# The change in volume per atom of tungsten-doped crystals compared with a target value

We look for a crystal with a change in volume per atom of -0.4 %, allowing 0.1 %, among 9 tungsten-doped crystals. One candidate at a time is calculated with CHGNet 0.3.0+D3(BJ) in the chgnet package. For each candidate, the distance to the site's neighbours is already known from previous calculations:

```
candidate	crystal structure	defect	mean distance to neighbours (Å)
ScTaO4	I4_1md	W-doped, cell of 36 atoms	2.012
KNbO3	Pm	W-doped, +2.25% biaxial strain in the (001) plane, cell of 30 atoms	1.966
InGaZnO4	R3m	W-doped, cell of 28 atoms	2.065
ZnS	wurtzite	W-doped, cell of 36 atoms	2.399
Li2TaNbO6	R3	W-doped, cell of 40 atoms	1.959
ScAl2InO6	R3	W-doped, cell of 40 atoms	2.155
Mo2TeSe3	P3m1	W-doped, cell of 24 atoms	2.542
Mo2SeS3	Imm2	W-doped, cell of 24 atoms	2.478
Li2NbBiO6	R-3	W-doped, cell of 40 atoms	1.958
```

To choose among the candidates, we use what earlier results for tungsten-doped crystals show: a larger distance to the site's neighbours mostly comes with a larger change in volume per atom. The first candidate is W-doped ScTaO4, with a change in volume per atom of 0.0 %. That is too high, so the next candidate has a smaller distance to the site's neighbours: W-doped Li2NbBiO6, with 1.958 Å. It gives -0.4 %. The search ends with this crystal, after two runs.